Calculations with MACE-MPA-0 in MACE, one candidate at a time, are used to find which of 16 crystals of space group Pm that contain silicon has a shear modulus of 62.10 GPa, within 2.00 GPa.

From earlier calculations we already know the formation energy of every candidate. These values are collected in the following table.

| candidate | formation energy (eV/atom) |
|---|---|
| CoPd3Si2Ge2 | -0.4589 |
| Si5Ge5Pb2 | 0.1954 |
| Ti2V2Si3Ge | -0.5496 |
| PdPt3SiGe3 | -0.5257 |
| CoNi2IrSi4 | -0.5586 |
| HfCo3Si4 | -0.4844 |
| ZrTi2NbSi4 | -0.7533 |
| PdPtIr2Si4 | -0.6773 |
| CoNiPd2Si2Sn2 | -0.2725 |
| Ni3IrSi4 | -0.5533 |
| NiPdPt6Si8 | -0.6472 |
| Ti5Pd3Si8 | -0.5376 |
| HfSi5C6 | -0.0993 |
| TaSiC2 | -0.0047 |
| ZrTi3Si3Ge | -0.7439 |
| Ti4Ni3PdSi4 | -0.8376 |

Earlier calculations on crystals of space group Pm that contain silicon show that the shear modulus mostly decreases as the formation energy increases. This rule, which we apply only to crystals of space group Pm that contain silicon, guides the choice.

1. The first candidate is HfSi5C6, and its shear modulus comes out as 69.10 GPa.
2. Too high. We therefore choose TaSiC2, whose formation energy is higher (-0.0047 eV/atom), and find 62.24 GPa.

Since this crystal meets the target, the search is finished after two runs.